Among 9 crystals of three elements, we looked for a volume per atom of 14.96 Å³, within 0.80 Å³. The volume per atom was computed with LDA in CP2K for one candidate at a time. For each candidate, the table gives the known mean atomic mass.

\begin{tabular}{lrr}
\hline
candidate & structure & mean atomic mass (u) \\
\hline
LaTiO3 & cubic perovskite & 47.0 \\
CdSnO3 & Cm & 55.8 \\
AlGaO3 & C2/m & 28.9 \\
Cd4Te3Se & Cm & 113.9 \\
NaAlTe2 & I4/mcm & 76.3 \\
Ni3Si2Ge & Pm & 50.8 \\
ZnCd2Te3 & P3m1 & 112.2 \\
LaNi2Si & R-3m & 71.1 \\
Al4GaSb5 & Imm2 & 78.6 \\
\hline
\end{tabular}

For crystals of three elements, earlier results show that the volume per atom is mostly larger where the mean atomic mass is higher. The search made use of this.

Cd4Te3Se was calculated first. It gives 32.01 Å³.

The result exceeds the target. CdSnO3, with its lower mean atomic mass of 55.8 u, gives 12.22 Å³.

A straight line through the last two results puts the target at a mean atomic mass of about 63.8 u. Of the remaining candidates, LaNi2Si comes nearest (71.1 u). It gives 16.57 Å³.

The search ends here with no result. The mean atomic mass sought lies between 55.8 u and 71.1 u, as follows from the computed values and the search rule. None of the uncomputed candidates falls in this window. The closest result remains that of LaNi2Si, at 16.57 Å³, against a target of 14.96 Å³.